The task is to find, among 15 crystals that contain gallium, a crystal with a density of 4.355 g/cm³ give or take 0.100 g/cm³. We work through the candidates one by one, using optB88-vdW in SIESTA.

The mean atomic mass of the candidates is already available and is listed here.

| candidate | structure | mean atomic mass (u) |
|---|---|---|
| Ga4SbP3 | P-43m | 61.7 |
| AlGaInAs3 | P3m1 | 72.7 |
| LiGaO2 | P4_12_12 | 27.2 |
| AlGa3In2As6 | Cm | 76.3 |
| GaSbTeSe2 | Cm | 95.4 |
| GaInAsP | I-4m2 | 72.6 |
| GaInP2 | P-4m2 | 61.6 |
| Ga3InSbP3 | Pmm2 | 67.3 |
| GaInSe2 | P-6m2 | 85.6 |
| GaCdS2Cl | P2/m | 56.3 |
| GaInBi2 | P3m1 | 150.6 |
| Ga2Tl2Se3S | P3m1 | 102.1 |
| TiGa2O5 | C2/c | 33.4 |
| AlGa2P3 | P3m1 | 43.2 |
| TaGa3 | I4/mmm | 97.5 |

For crystals that contain gallium, earlier results point to a simple trend: the mean atomic mass and the density tend to rise together, so a higher mean atomic mass mostly means a higher density. That trend guides our choice.

Our first calculation is for GaInAsP, with a result of 4.713 g/cm³. We are too high, which points to a crystal with a lower mean atomic mass. With 67.3 u, Ga3InSbP3 fits, and it gives 4.532 g/cm³. The result is above the target. We therefore move to a lower mean atomic mass and try Ga4SbP3 (61.7 u), which gives 4.375 g/cm³. With that, this crystal meets the target of 4.355 g/cm³, and no further candidates need checking.